**Finding the pressure that gives V2O5 (I4/mmm) a chosen lattice parameter c**

Our goal: tune the pressure until the lattice parameter c of V2O5 (I4/mmm) comes to 8.4687 Å, to within 0.0600 Å. Each run is a PET-OMat-S calculation done in UPET. The settings we can run are 0, 2.5, 5 and 10 GPa, and those are the only ones available to us.

Starting at 5 GPa, we get 8.6394 Å. Here the physics tells us where to go: pressure usually shortens the lattice parameters. Our value is too high, so we step to 10 GPa and get 8.3319 Å. So the search ends without a setting that works. The results for 5 GPa and 10 GPa sit on either side of 8.4687 Å, and each is outside the tolerance. Of the two, 10 GPa comes closest, with 8.3319 Å. Drawing a straight line between them, we would reach the target at roughly 7.8 GPa.